Here there are 13 crystals of space group P4mm, and the goal is the one whose effective electron mass comes to 0.286 mₑ, within 0.010 mₑ. Each candidate is calculated separately with PBEsol, using VASP. Earlier calculations provide the band gap for all of the candidates, collected in this table:

<table>
<tr><th>candidate</th><th>band gap (eV)</th></tr>
<tr><td>Sr2Cu2SeOF2</td><td>0.43</td></tr>
<tr><td>Ba2BrClF2</td><td>4.93</td></tr>
<tr><td>CsKIBr</td><td>3.92</td></tr>
<tr><td>Ba3HfTi2O9</td><td>1.74</td></tr>
<tr><td>Ba2TiPbO6</td><td>1.10</td></tr>
<tr><td>Cs2LiAgCl4</td><td>2.53</td></tr>
<tr><td>BaZr2PbO6</td><td>3.15</td></tr>
<tr><td>Y2ScInN4</td><td>0.33</td></tr>
<tr><td>Ba2Sr2ZrHf3O12</td><td>3.45</td></tr>
<tr><td>ZrHfGe2O6</td><td>1.39</td></tr>
<tr><td>Ta3NbO10</td><td>1.25</td></tr>
<tr><td>YScIn2N4</td><td>0.53</td></tr>
<tr><td>Sr2TiPbO6</td><td>0.78</td></tr>
</table>

We lean on earlier results for crystals of space group P4mm here, which show that those with a larger band gap mostly also have a larger effective electron mass.

Our first pick is Ba2BrClF2. It comes out at 0.527 mₑ.

The value lies above the target. A crystal with a smaller band gap should help, so Ba3HfTi2O9 (1.74 eV) is next, giving 0.623 mₑ.

The rule of thumb let us down with Ba3HfTi2O9, whose result moved away from the target. The band gap is only part of the picture, and we continue. We're above the target, so we pick Y2ScInN4, whose band gap of 0.33 eV is smaller. That gives 0.208 mₑ.

Following a straight line through the last two results lands at a band gap near 0.60 eV. YScIn2N4, at 0.53 eV, is the nearest remaining match, and it gives 0.280 mₑ.

So this is the crystal we were looking for.